### Selecting a crystal by its volume per atom from among crystals of space group P6_3/mmc

The task is to find, among 10 crystals of space group P6_3/mmc, a crystal with a volume per atom of 15.1 Å³, within 0.4 Å³. Candidates are calculated one after another with optB88-vdW in CP2K 2026.2.

The mean atomic mass is already known for each candidate and is listed below.

<table>
<tr><th>candidate</th><th>mean atomic mass (u)</th></tr>
<tr><td>Hf2CS</td><td>100.3</td></tr>
<tr><td>AlAuO2</td><td>64.0</td></tr>
<tr><td>Mg3Au</td><td>67.5</td></tr>
<tr><td>Ge</td><td>72.6</td></tr>
<tr><td>LiH</td><td>4.0</td></tr>
<tr><td>Li2CuAs</td><td>38.1</td></tr>
<tr><td>MoS2</td><td>53.4</td></tr>
<tr><td>WSe2</td><td>113.9</td></tr>
<tr><td>WO2</td><td>71.9</td></tr>
<tr><td>Na2Pt</td><td>80.4</td></tr>
</table>

For crystals of space group P6_3/mmc, earlier results indicate that a higher mean atomic mass mostly goes with a larger volume per atom, and the choice of candidates is guided by this. Starting with Mg3Au, the volume per atom is found to be 20.6 Å³. Since the value lies above the target, Li2CuAs follows, with its lower mean atomic mass of 38.1 u. It yields 15.3 Å³. With this value the target of 15.1 Å³ is met within the tolerance, and this crystal is taken as the one sought.